Target: a minimum direct gap of 0.535 eV, with a tolerance of 0.100 eV, from a pool of 12 crystals of four elements. We calculate candidates one by one with r2SCAN+rVV10 in VASP. Structure relaxation was done first, with PBE+D3(BJ), and the values here build on those structures.

We already have the mean atomic mass of each candidate, shown below.

| candidate | structure | mean atomic mass (u) |
|---|---|---|
| RbNaI2O8 | R3m | 40.9 |
| HfSnSe2S2 | P3m1 | 86.5 |
| Sc3BiTe4Se2 | R3m | 101.2 |
| GaB3PN3 | Pmm2 | 21.9 |
| ScSb3Te5S | R3m | 108.0 |
| RbNaCl2O8 | R3m | 25.6 |
| AuSbAsBr | R3m | 118.4 |
| BiSbS2I2 | Pmn2_1 | 108.1 |
| ZrSnSe3S | Cm | 79.8 |
| In2Sb2Te3Se3 | Cm | 109.3 |
| Bi2Sb2Te5S | Pm | 133.2 |
| AlB3P2N2 | Imm2 | 18.7 |

Earlier results for crystals of four elements show that those with a higher mean atomic mass mostly have a smaller minimum direct gap. We use this to choose the next candidate.

For RbNaCl2O8, the first candidate, the minimum direct gap is 5.060 eV.

Since that is too high, we choose Bi2Sb2Te5S, with a higher mean atomic mass of 133.2 u, and obtain 0.483 eV.

This is the crystal we were after, found after two runs.